**Finding a target minimum direct gap among crystals that contain fluorine**

We now ask which of 13 crystals that contain fluorine has a minimum direct gap of 4.3 eV, within 0.1 eV. The minimum direct gap is calculated with rev-vdW-DF2 in Quantum ESPRESSO, one candidate at a time. From earlier calculations, the formation energy of each candidate is already known. The values are listed below.

| candidate | structure | formation energy (eV/atom) |
|---|---|---|
| KScH2F2 | R3m | -1.99 |
| MgGeF4 | Pmn2_1 | -2.75 |
| Ge2NF | Aem2 | -0.44 |
| BePbF4 | Pnma | -2.92 |
| Li2MgHgF6 | P4/mmm | -2.41 |
| HgF | I4/mmm | -1.27 |
| PtAsF | P3m1 | -0.83 |
| Sn2PF | Pmn2_1 | -0.83 |
| AuAsF4 | Cmmm | -1.30 |
| Ge2NF | Pmn2_1 | -0.69 |
| SrSiS2F2 | Pmn2_1 | -2.10 |
| SiSnTe2F2 | Pmn2_1 | -1.21 |
| Ga2PF | R3m | -0.98 |

Earlier results for crystals that contain fluorine show that those with a higher formation energy mostly have a smaller minimum direct gap. We use this to guide the choice of candidates. The first candidate is Sn2PF, and its minimum direct gap comes out as 0.9 eV. We are below the target, and a crystal with a lower formation energy comes next: MgGeF4, at -2.75 eV/atom. Its result is 4.3 eV. Since this falls within the tolerance, this crystal is the answer, found after two runs.